**Finding the strain along [100] under uniaxial stress that gives Pb3SeS2 (Immm) a chosen mean nearest-neighbour distance**

Our task is to find the strain along [100] under uniaxial stress for which the mean nearest-neighbour distance of Pb3SeS2 (Immm) comes to 2.964 Å, allowing a deviation of 0.001 Å. The calculations are done with PBEsol in the unnamed plane-wave code. The available settings are -1.5, -0.75, 0, +0.75 and +1.5 %. Any answer therefore has to be one of these values.

At −1.5 %, the starting point, the calculation yields 2.948 Å. The result so far is too low. Since stretching a crystal usually moves its atoms apart, the next setting should lie on the side that corrects this, so we ran 0 %, which gave 2.955 Å. The last two runs define a straight line, and it meets the target at about +1.93 %. Since +1.5 % is the nearest setting we can use, we run there and find 2.963 Å. This meets the target within the tolerance, and the search stops here. All together, three runs were made.

The next table gathers the runs from this section in the sequence in which they were done.

```
strain (%)  mean nearest-neighbour distance (Å)
−1.5                                      2.948
0                                         2.955
1.5                                       2.963
```